At which thickness of a film with (001) faces does the mean nearest-neighbour distance of Pd (fcc) reach 2.7411 Å, within 0.0006 Å? This question is answered by calculations with PET-MAD-S 1.6 in UPET 0.3.1. Only the settings 5.8, 9.7, 13.6 and 17.4 Å can be used in the calculations.

At 17.4 Å, the calculation yields 2.7522 Å.

An initial value above the target, obtained at the limit of the range, left settings on only one side to try. Next was 13.6 Å: 2.7498 Å.

Since the previous step did not go far enough, the search continues at 9.7 Å, with the result 2.7464 Å.

The direction is correct, yet the step was too small. We proceed to 5.8 Å and obtain 2.7412 Å.

This agrees with the target of 2.7411 Å within the tolerance, which concludes the search after four runs.

A complete list of the runs, given in the order in which they were performed, appears in the table below.

\begin{tabular}{lr}
\hline
thickness (Å) & mean nearest-neighbour distance (Å) \\
\hline
17.4 & 2.7522 \\
13.6 & 2.7498 \\
9.7 & 2.7464 \\
5.8 & 2.7412 \\
\hline
\end{tabular}